The question is which of 13 crystals that contain potassium has a minimum direct gap of 4.3 eV, within 0.2 eV. The minimum direct gap is calculated with PBEsol in GPAW 26.7.0, one candidate at a time.

Earlier calculations already give the formation energy of every candidate. They are listed below.

| candidate | structure | formation energy (eV/atom) |
|---|---|---|
| KLi2Sb | Heusler | -0.521 |
| KYHf2O6 | I-42m | -3.255 |
| KSe3I | R3m | -0.326 |
| K2TaNbO6 | Amm2 | -2.666 |
| K2SnCl6 | Fm-3m | -1.537 |
| KHClF | Ima2 | -1.828 |
| RbKAl2H8 | Cmmm | -0.183 |
| CsKH2 | R-3m | -0.195 |
| KCuTe | P4/nmm | -0.502 |
| KGaF4 | I-4m2 | -2.608 |
| KInSe2 | P-4m2 | -0.764 |
| KCdCl3 | cubic perovskite | -1.466 |
| K4HI3 | P4/mmm | -1.229 |

For crystals that contain potassium, earlier results show a smaller minimum direct gap mostly in those with a higher formation energy. The search follows this.

CsKH2 comes first. The calculation gives 2.4 eV. The value is too low, so a lower formation energy is needed. K2SnCl6, at -1.537 eV/atom, gives 2.3 eV. Contrary to expectation from formation energy, the result for K2SnCl6 lies further from the target. The search continues with another candidate. Since the value is too low, the next choice is K2TaNbO6, whose formation energy is lower at -2.666 eV/atom. The result is 1.9 eV. Against the rule of thumb, K2TaNbO6 moved the value away from the target. The formation energy evidently does not decide alone. I continued from there. Since the value is too low, the next choice is KYHf2O6, whose formation energy is lower at -3.255 eV/atom. The result is 4.2 eV. This is the crystal in question. The search is finished after four runs.